## Search among crystals of three elements for a target minimum direct gap

Which of 16 crystals of three elements has a minimum direct gap of 6.773 eV, within 0.200 eV? The minimum direct gap is calculated for one candidate at a time with PBE0 in VASP. All calculations start from structures previously relaxed with PBEsol.

Each candidate's mean atomic mass is available in advance, as listed here.

```
candidate          mean atomic mass (u)
CdHgS2 (P3m1)                      94.3
HfTiO4 (P2_1/m)                    48.4
Ta2Te2Se9 (Fdd2)                  102.1
Zn5Se2S3 (R3m)                     58.1
TaCu3S4 (P-43m)                    62.5
Cd2TeS (P3m1)                      96.1
TiSiO4 (F-43m)                     23.3
LuAsO4 (I4_1/amd)                  52.3
CaTiO3 (Amm2)                      27.2
Mg3Hf2O7 (Cmc2_1)                  45.2
Al3Sb2P (Imm2)                     59.2
ScGaN2 (P-4m2)                     35.7
Zr3Ge3N8 (R3)                      43.1
GaAlN2 (P-6m2)                     31.2
RuSbAs (Pmn2_1)                    99.3
K2TiCl6 (Fm-3m)                    37.6
```

Among crystals of three elements, a higher mean atomic mass mostly goes with a smaller minimum direct gap, according to earlier results. The search uses this.

1. The first candidate is CdHgS2, with a calculated minimum direct gap of 1.926 eV.
2. The value is below the target, so TiSiO4 comes next. Its mean atomic mass, 23.3 u, is lower, and its result is 6.883 eV.

This is the crystal sought, and the search ends.